## Matching a wanted maximum atomic spin moment in VW3SeS7 (P3m1) by changing the biaxial strain in the (0001) plane

For VW3SeS7 (P3m1), I look for the biaxial strain in the (0001) plane at which the maximum atomic spin moment comes to 0.705 μB, within 0.006 μB, using PBE+D3(BJ) in VASP. I can run the calculations at -2.4, -1.2, 0, +1.2 and +2.4 % and at no other settings.

The first result, at 0 %, is 0.667 μB. The value is too low. With only one run I cannot tell the direction, so I try -2.4 % next and get 0.472 μB. The last step goes the wrong way, so I try +1.2 %, on the other side. It gives 0.689 μB. Since the last step goes the right way without getting there, I try +2.4 %, further on, and get 0.705 μB. This meets the target 0.705 μB within the tolerance, so no further runs are needed.